Target: a density of 5.5 g/cm³ for Se (P3_121), within 0.1 g/cm³. Calculations with r2SCAN+D3(BJ) in GPAW search over share of Se replaced by Te. The search is limited to runs at 0, 33.3, 66.7, 83.3 and 100 %.

Starting at 66.7 % gives 6.0 g/cm³. The value exceeds the target, and the right direction is not yet clear. At 33.3 %, the result is 5.5 g/cm³. That meets the target of 5.5 g/cm³ within tolerance. The search stops here, after two runs.